Finding a crystal with a set formation energy among crystals that contain niobium

Among 17 crystals that contain niobium, one with a formation energy of -0.390 eV/atom is sought. The tolerance is 0.090 eV/atom. Calculations use PBEsol in Quantum ESPRESSO and cover one candidate per run. The mean nearest-neighbour distance of each candidate is known from earlier calculations. The values are listed below.

```
candidate    structure  mean nearest-neighbour distance (Å)
Ta2Nb2V2C5N         Pm                               2.0767
TiNbSiGe          Pmmm                               2.5787
HfTa2NbC4       I4/mmm                               2.2385
HfTi3NbN5         Imm2                               2.1288
BaNbAl2O6        I-42m                               2.0146
NbV2N3           P-3m1                               2.0708
SrLi2TaNbO7       Cmcm                               2.0250
TiNbC2            R-3m                               2.1780
TaNbO4          Pmn2_1                               1.9911
TaNbC2            Pmma                               2.2204
NbMo2CN2            Pm                               2.0282
Ta2NbCN2          P3m1                               2.2097
Li4TaNb3O12         R3                               1.9234
TaNb3C4          Pm-3m                               2.2240
Ta3Nb2P5            Cm                               2.5184
TiNbGe2           Cmmm                               2.5982
NbMoO4            C2/m                               1.9729
```

Earlier results for crystals that contain niobium show a trend. Those with a larger mean nearest-neighbour distance mostly have a higher formation energy. This guides the choice of candidates. First, NbMoO4 is tried. Its formation energy is -2.259 eV/atom. The value lies below the target. So the next candidate should have a larger mean nearest-neighbour distance. HfTa2NbC4 is chosen, at 2.2385 Å. Its result is -0.772 eV/atom. Since the value is too low, Ta3Nb2P5 follows. Its mean nearest-neighbour distance of 2.5184 Å is larger. The calculation gives -1.054 eV/atom. The result for Ta3Nb2P5 moved away from the target. This goes against the rule of thumb. The mean nearest-neighbour distance is not all that counts. Since the value is too low, TiNbGe2 follows. Its mean nearest-neighbour distance of 2.5982 Å is larger. The calculation gives -0.420 eV/atom. The condition is fulfilled by this crystal. No further candidates are examined.